The aim is to find, among 10 crystals of space group Pmm2 that contain platinum, one with a density of states near the Fermi level of 1.2 states/eV per atom, within a tolerance of 0.1 states/eV per atom. The calculations use PBEsol in VASP 6.6.1 and are done one candidate at a time.

Earlier calculations give the mean nearest-neighbour distance for every candidate, as shown in the following table.

```
candidate	mean nearest-neighbour distance (Å)
PtRuW2	2.72
AlPt2Mo	2.69
Al2Cd3Pt3	2.76
In2Cd3Pt3	2.85
Ga2Cd3Pt3	2.73
Mn2FeNi4Pt	2.49
TaPtIrW	2.75
Ni6PdPt	2.49
LaGaPt2Ge	2.65
LaPt2GeAs	2.66
```

The choice is guided by what earlier results show for crystals of space group Pmm2 that contain platinum: where the mean nearest-neighbour distance is larger, the density of states near the Fermi level is mostly lower.

The first candidate is Al2Cd3Pt3, whose density of states near the Fermi level comes out at 0.3 states/eV per atom. The value lies below the target. The next candidate, Mn2FeNi4Pt, has a smaller mean nearest-neighbour distance of 2.49 Å and yields 1.2 states/eV per atom. This crystal is the one the search was for. It took two runs to find it.